Worked problem: a target maximum atomic spin moment among crystals of space group P-3m1

Problem: which of 12 crystals of space group P-3m1 has a maximum atomic spin moment of 1.753 μB, within 0.090 μB? The maximum atomic spin moment is calculated with PBE in VASP 6.6.1, one candidate at a time.

Given data: the volume per atom of every candidate, taken from earlier calculations.

```
candidate   volume per atom (Å³)
NbMnBi2                     23.7
Co3B                         9.6
ScVFe4                      12.9
NbMnSb2                     21.3
NbMnAs2                     16.9
TiCrTe2                     22.4
CaMn3Te4                    25.6
Mn3ZnTe4                    23.3
Fe2Ni3                      11.3
Cr5Te8                      25.5
MnTl2CoBr6                  30.5
Y3Ti2AlO9                   11.3
```

Since earlier results for crystals of space group P-3m1 mostly pair a larger volume per atom with a larger maximum atomic spin moment, this trend directs the search. For Cr5Te8, the first candidate, the calculation gives 3.100 μB. Since the value is too high, the search moves to a smaller volume per atom. The choice is NbMnAs2 (16.9 Å³), which gives 2.867 μB. To bring the value down, Co3B is taken next, since its volume per atom is smaller (9.6 Å³). The result is 1.674 μB. Match found. The search is complete after three runs.